Searching among crystals of four elements for a given band gap

In this exercise, the band gap of 14 crystals of four elements is calculated candidate by candidate with SCAN in VASP 6.6.1, until one is found at 3.3 eV within 0.2 eV. All structures entered the calculations in the form obtained from an earlier relaxation with PBE. We have at our disposal the mean atomic mass of each candidate, listed in the table below.

<table>
<tr><th>candidate</th><th>structure</th><th>mean atomic mass (u)</th></tr>
<tr><td>Mg6SiGeSn</td><td>Imm2</td><td>40.6</td></tr>
<tr><td>SrEuTeSe</td><td>R3m</td><td>111.5</td></tr>
<tr><td>HfWMo2N4</td><td>P2/m</td><td>76.3</td></tr>
<tr><td>La2YScO6</td><td>P4/mmm</td><td>50.8</td></tr>
<tr><td>La2ScAlO6</td><td>P4/mmm</td><td>44.6</td></tr>
<tr><td>ScAl3In2N6</td><td>Cm</td><td>36.6</td></tr>
<tr><td>ZrHfTi2Se8</td><td>Pm</td><td>83.1</td></tr>
<tr><td>BaSrZr2Se6</td><td>P-6m2</td><td>88.1</td></tr>
<tr><td>Mg2Zn2CdO5</td><td>R3m</td><td>37.2</td></tr>
<tr><td>Si8GeSn6C</td><td>Amm2</td><td>63.8</td></tr>
<tr><td>Ni3PtSiGe3</td><td>Pm</td><td>77.1</td></tr>
<tr><td>BaZr2PbO6</td><td>Pmm2</td><td>62.3</td></tr>
<tr><td>Sr2TaAlO6</td><td>Fm-3m</td><td>47.9</td></tr>
<tr><td>LaScAl2O6</td><td>P-3m1</td><td>33.4</td></tr>
</table>

For crystals of four elements, earlier results indicate that the band gap is mostly smaller where the mean atomic mass is higher. The choice of candidate is guided accordingly. The first calculation, for LaScAl2O6, yields a band gap of 4.1 eV. Too high a value calls for a higher mean atomic mass. The next candidate is La2ScAlO6, at 44.6 u, and it yields 3.4 eV. This meets the requirement, and the search is complete after two runs.